**The share of Sn replaced by Zr at which SnO2 (P4_2/nmc) attains a given band gap**

Which share of Sn replaced by Zr brings the band gap of SnO2 (P4_2/nmc) to 4.0 eV, within 0.1 eV, was established by successive r2SCAN calculations with the unnamed code. Calculations are available only at 0, 25, 50, 75 and 100 %, so the search is confined to these settings.

At 75 %, the initial run yields 4.5 eV. The result lies above the target. To find out which way to go, a further run at 50 % was performed, which gives 4.0 eV. That result falls within the tolerance, which brought the search to an end.